# Setting the share of Si replaced by C to get the target lattice parameter a for Si (Ia-3)

My goal was a lattice parameter a of 6.617 Å for Si (Ia-3), within 0.100 Å, by adjusting the share of Si replaced by C. I did the calculations in GPAW 26.7.0 at the PBE level. Of all the settings, only 0, 12.5, 50, 75 and 100 % are open to me for runs.

At 100 %, the first result was 4.472 Å.

The value from my first run was too low, and that run had used the last setting available in that direction. That left one side only, so I tried 50 % and got 5.458 Å.

The direction was right but the step too small, so the next run was at 12.5 %, which gave 6.354 Å.

A linear estimate from the two latest runs gives about 1 %. The nearest available setting is 0 %, and there the result was 6.667 Å.

Close enough to the target, so I stopped here.